The task is to find which of 15 crystals of space group P6_3/mmc has a density of 12.599 g/cm³, to within 0.400 g/cm³. The density is calculated for one candidate at a time with PBE in Quantum ESPRESSO 7.5. The candidates and their known mean atomic masses are listed below.

| candidate | mean atomic mass (u) |
|---|---|
| TaMoN2 | 76.23 |
| WMoN2 | 76.95 |
| GaAgO2 | 52.40 |
| Na2O | 20.66 |
| InNiO3 | 44.30 |
| SnO2 | 50.24 |
| MoC | 53.98 |
| Mn3Ir | 89.26 |
| NaPd2 | 78.61 |
| Ti2Al3C4 | 24.97 |
| AlWN2 | 59.71 |
| AlInO3 | 37.96 |
| ZrRe2 | 154.55 |
| Zr2Al3C4 | 34.60 |
| Zr2CS | 56.63 |

In crystals of space group P6_3/mmc, earlier calculations show the density tending to be higher when the mean atomic mass is higher. Candidates are chosen with this in mind.

The first candidate is TaMoN2, with a density of 12.091 g/cm³.

This is below the target, so a crystal with a higher mean atomic mass was chosen next: NaPd2, whose mean atomic mass is 78.61 u. It gives 7.105 g/cm³.

The result for NaPd2 does not follow the trend with mean atomic mass, so the mean atomic mass is clearly not all that counts. Next comes ZrRe2, chosen for its higher mean atomic mass of 154.55 u because the last result was too low, and it yields 14.621 g/cm³.

Since the value is too high, the search moves to a lower mean atomic mass and takes Mn3Ir (89.26 u), which yields 12.700 g/cm³.

This is the crystal sought, and the search ends after four runs.